Finding the biaxial strain in the (110) plane that gives BaSrHf2O6 (P4/mmm) the wanted in-plane stress

I looked for the biaxial strain in the (110) plane at which BaSrHf2O6 (P4/mmm) has an in-plane stress of -2.56 GPa, within 0.60 GPa. The runs used PBEsol in VASP. Keep in mind that the settings are limited to -1.6, -0.8, +0.8 and +1.6 %.

The starting point was +1.6 %, which gave 5.16 GPa. The value so far is too high. We know that more stretching needs more tensile stress. So I tried -0.8 % next. It gives -2.86 GPa. This lies within the tolerance of the target. The search took two runs. Between the runs, an interpolation puts exactly -2.56 GPa near -0.710 %.